We look for the biaxial strain in the (0001) plane that brings the in-plane stress of CaIn2 (P6_3/mmc) to 1.75 GPa, allowing a deviation of 0.20 GPa. The runs are MACE-MPA-0 calculations carried out in MACE 0.3.16. Calculations are available only at -2.4, -1.2, +1.2 and +2.4 %, so the answer has to be chosen from among these settings.

The first run, at +1.2 %, gives 0.94 GPa. The result up to now is too low. It is known that more stretching needs more tensile stress, so the setting should be changed in that sense, and we therefore try +2.4 %, obtaining 1.73 GPa. This meets the target of 1.75 GPa within the tolerance, which ends the search.